**A search through indium-doped crystals for a given substitution energy**

One of 13 indium-doped crystals is wanted with a substitution energy of 1.40 eV, within 0.09 eV. Candidates are calculated one at a time with SevenNet-l3i5, using SevenNet.

Earlier calculations already provide the change in volume per atom of each candidate, listed in the table below.

```
candidate	crystal structure	defect	change in volume (%)
Mg2Zn2Hg3Te7	Cm	In-doped, cell of 28 atoms	1.9
PbO2	Pa-3	In-doped, cell of 24 atoms	-0.4
Si3Sn3N8	P-6	In-doped, cell of 28 atoms	4.2
Nb3W	Fm-3m	In-doped, cell of 32 atoms	0.6
MnCo2Si	Heusler	In-doped, cell of 32 atoms	2.1
MgCdS2	P3m1	In-doped, cell of 36 atoms	0.3
Si4GeSnC4	Cm	In-doped, cell of 30 atoms	2.6
NbSiC2	P3m1	In-doped, cell of 36 atoms	1.1
Cu2HgSiTe4	I-42m	In-doped, cell of 40 atoms	1.6
Zn3Al2S6	R3	In-doped, cell of 33 atoms	2.2
Ti2Ag	I4/mmm	In-doped, cell of 27 atoms	1.1
SiGe11	P3m1	In-doped, cell of 48 atoms	1.4
ZnCdSe2	R3m	In-doped, cell of 28 atoms	0.0
```

In earlier calculations on indium-doped crystals, a larger change in volume per atom has mostly been accompanied by a higher substitution energy, which gives the search a sensible direction. First in line is In-doped Cu2HgSiTe4, with a calculated substitution energy of -0.59 eV. The value lies below the target. A larger change in volume per atom is needed, and In-doped Si3Sn3N8, with 4.2 %, gives 3.79 eV. Joining the last two results with a straight line points to a change in volume per atom of about 2.8 %. Among those still untried, In-doped Si4GeSnC4 (2.6 %) is nearest, and its result is 1.46 eV. The result sits close enough to the target to settle the matter, and the search ends with this crystal after three runs.